## Choosing the biaxial strain in the (0001) plane that gives Al3Ga3AsP5 (P3m1) a wanted minimum direct gap

The question is at which biaxial strain in the (0001) plane the minimum direct gap of Al3Ga3AsP5 (P3m1) reaches 1.202 eV, within 0.010 eV. Calculations with PBEsol in Quantum ESPRESSO answer it. We can run calculations at the following settings only: -0.5, 0, +0.5 and +1 %.

A first calculation at -0.5 % yields 1.396 eV. With the starting setting at the edge of what is available and its result above the target, the search can only proceed in one direction. It moves to +0.5 %, where the calculation returns 1.263 eV.

A straight line through the last two runs reaches the target at about +0.96 %. The nearest available setting is +1 %. It gives 1.196 eV. This is within the tolerance of the target. The search stops here.